Among 14 crystals that contain aluminium, we look for one whose maximum zone-centre phonon frequency without LO shift is 377.5 cm⁻¹, to within 10.0 cm⁻¹. Each candidate is calculated separately with PET-OMat-S+D3(BJ), using UPET.

For every candidate the mean atomic mass is known in advance, as listed below.

```
candidate,mean atomic mass (u)
Al3CuP2Se2 (P-4m2),45.5
Al3Ga5Te8 (P3m1),90.6
Al4As3P (R3m),45.5
AlGa4In2P7 (Imm2),53.7
Al2Ga5InP8 (Cm),47.8
ScAlGa2N4 (Pm),33.4
Al3Ga3AsP5 (P3m1),43.3
Al2Ga4As3P3 (P3m1),54.2
AlN (wurtzite),20.5
Al2GaIn3P6 (P3m1),54.5
Al3Ga2As3P2 (Imm2),50.7
AlGaIn2Sb3As (Amm2),95.8
Al2TeSe (Cm),65.1
GdScAlN3 (Imm2),45.2
```

The choice is guided by what earlier results show for crystals that contain aluminium. Within this group, a higher mean atomic mass mostly comes with a lower maximum zone-centre phonon frequency without LO shift. The calculation for GdScAlN3 comes first and gives 623.5 cm⁻¹. Since the value is too high, the next candidate should have a higher mean atomic mass. We take Al3Ga5Te8, with 90.6 u, which gives 382.7 cm⁻¹. With this, the target of 377.5 cm⁻¹ is met, and the search among the crystals ends.